The aim is to find, among 13 crystals that contain aluminium, a crystal whose formation energy is -0.4313 eV/atom to within 0.0200 eV/atom. Each candidate is calculated in turn with PBEsol using GPAW 26.7.0. The candidates and their mean nearest-neighbour distances, as obtained in earlier calculations, are as follows:

```json
[
  {"candidate": "AlGaInSb3 (Cm)", "mean nearest-neighbour distance (Å)": 2.674},
  {"candidate": "Al2GaInSbAs5 (Cm)", "mean nearest-neighbour distance (Å)": 2.499},
  {"candidate": "GaAlAs2 (Ima2)", "mean nearest-neighbour distance (Å)": 2.460},
  {"candidate": "AlBP2 (P3m1)", "mean nearest-neighbour distance (Å)": 2.082},
  {"candidate": "AlNi2Cu (Pmm2)", "mean nearest-neighbour distance (Å)": 2.474},
  {"candidate": "AlCuSn (Fmmm)", "mean nearest-neighbour distance (Å)": 2.676},
  {"candidate": "Al2PtRu (P4/mmm)", "mean nearest-neighbour distance (Å)": 2.606},
  {"candidate": "Al2Co (Fddd)", "mean nearest-neighbour distance (Å)": 2.414},
  {"candidate": "Al6Au5Pd (C2/m)", "mean nearest-neighbour distance (Å)": 2.614},
  {"candidate": "AlIn2P3 (P3m1)", "mean nearest-neighbour distance (Å)": 2.449},
  {"candidate": "ZrAlCuAg (P4mm)", "mean nearest-neighbour distance (Å)": 2.669},
  {"candidate": "Al5Ag (P2/m)", "mean nearest-neighbour distance (Å)": 2.788},
  {"candidate": "Ta3Nb3Al2 (R32)", "mean nearest-neighbour distance (Å)": 2.648}
]
```

In earlier results for crystals that contain aluminium, those with a larger mean nearest-neighbour distance have mostly had a higher formation energy as well, and this guides the choice here. First up is Al2GaInSbAs5, with a result of -0.1548 eV/atom. That is too high, so the next candidate should have a mean nearest-neighbour distance that is smaller: Al2Co, with 2.414 Å. It gives -0.4393 eV/atom. This is the crystal we were looking for, so the search stops here.